**The density across crystals that contain scandium: finding a match**

The task is to find, among 14 crystals that contain scandium, a crystal whose density is 5.29 g/cm³ to within 0.20 g/cm³. Each candidate is calculated in turn with SevenNet-0, using SevenNet. To guide the choice, the table below lists the mean atomic mass of each candidate, which is already known.

```
candidate          mean atomic mass (u)
YScAlN3 (Imm2)                    33.81
Sc2GaIn3N6 (P4mm)                 49.01
KScTi2O6 (Pmm2)                   27.58
Sc3GaN4 (C2/m)                    32.58
ScAlIn2N4 (P3m1)                  44.70
ScGa2Ru (Heusler)                 71.37
YScSi2O7 (C2)                     27.46
Sc3RuC4 (Immm)                    35.50
ScNb2VB4 (P1)                     40.62
KScTi2O6 (I-42m)                  27.58
Sc3Al2N5 (C2/m)                   25.89
ScZnTlC2 (P-4m2)                  67.75
ScHfGa4 (Pmma)                    83.72
Sc3InN4 (P-43m)                   38.21
```

Since earlier results for crystals that contain scandium show that those with a higher mean atomic mass mostly have a higher density, we let the mean atomic mass guide our choice.

As a first candidate we take KScTi2O6 (I-42m), which gives 4.07 g/cm³. Because the value is below the target, we look for a higher mean atomic mass and take ScAlIn2N4 (44.70 u). Its result is 5.18 g/cm³. With this result the search is over, because this crystal is the one being sought.